**Tuning the density of RbLuSe2 (R-3m) by means of the strain along [0001] under uniaxial stress**

This workflow searches for the strain along [0001] under uniaxial stress that brings the density of RbLuSe2 (R-3m) to 6.000 g/cm³ (tolerance 0.008 g/cm³). Each run is a SevenNet-0+D3(BJ) calculation in SevenNet. Calculations can be carried out only at -3, -1.5, 0, +1.5 and +3 %, so any answer is restricted to these settings.

A first calculation at 0 % returns 6.021 g/cm³. Because stretching a crystal usually lowers its density and the current value is too high, the workflow selects +1.5 % as the next setting. It returns 5.980 g/cm³. As the neighbouring settings 0 % and +1.5 % bracket 6.000 g/cm³ but both miss the tolerance, the search closes without a result. The nearest value is 5.980 g/cm³, obtained at +1.5 %, and a straight line between the two results meets the target at approximately +0.8 %.